# Density of RbKNb2O6 (P4/mmm) versus strain along [001] under uniaxial stress: search for a target value

We search for the strain along [001] under uniaxial stress that brings the density of RbKNb2O6 (P4/mmm) to 5.139 g/cm³, within 0.005 g/cm³, using r2SCAN calculations in VASP. The available settings are limited to -1.6, -0.8, 0, +0.8 and +1.6 %.

At +0.8 %, the first run yields 5.169 g/cm³.

Because stretching a crystal usually lowers its density, a value that is too high points to the next setting, +1.6 %. It gives 5.142 g/cm³.

This lies within the tolerance, and the search is complete.